Using PBE in VASP 6.6.1, we look for the pressure at which the band gap of NbAlO4 (P-4m2) equals 2.287 eV to within 0.009 eV. We can run the calculation at 0, 5, 10 and 20 GPa, and at no other setting.

Our starting point is 5 GPa, which gives 2.240 eV. The value is below the target. With only one point we cannot tell the direction, so we try 0 GPa next and get 2.190 eV. A straight line through the last two runs reaches the target at about 9.7 GPa. The nearest available setting is 10 GPa, which gives 2.285 eV. Since this is within the tolerance, we stop here.